# Screening crystals that contain silicon by density

Our search covers 11 crystals that contain silicon. The target is a density of 5.7 g/cm³ with a tolerance of 0.1 g/cm³. Each step is one calculation with PBE in VASP 6.6.1.

The mean atomic mass of every candidate is known beforehand and is shown below.

```
candidate   structure  mean atomic mass (u)
Si3SnS8            C2                 38.29
Ni2PdSi4Ge         Pm                 51.10
SiSn3           P-4m2                 96.05
Co3RuSi8         Cmmm                 41.88
ZrTiSi2Ge2         P2                 56.75
Zr3Mo2Si3    P6_3/mcm                 68.73
Au2SiP2          Cmcm                 96.79
Y4Pd4SiBi        P4/m                101.84
ZrSiPb2O6        Amm2                 62.97
HfTi2NbSi4       Pmm2                 59.93
Si3GeO8          Pmmm                 23.74
```

A trend from earlier results guides the choice. Among crystals that contain silicon, those whose mean atomic mass is higher mostly have a density that is higher.

Our first calculation is for ZrSiPb2O6. The density is 7.5 g/cm³. That is too high, so next we pick a crystal with a lower mean atomic mass: Si3SnS8, at 38.29 u. It gives 2.6 g/cm³. Following the straight line through the last two results leads to a mean atomic mass near 53.90 u. The best match left is Ni2PdSi4Ge, at 51.10 u. Its value is 5.6 g/cm³. This crystal meets the target of 5.7 g/cm³. The search took three runs.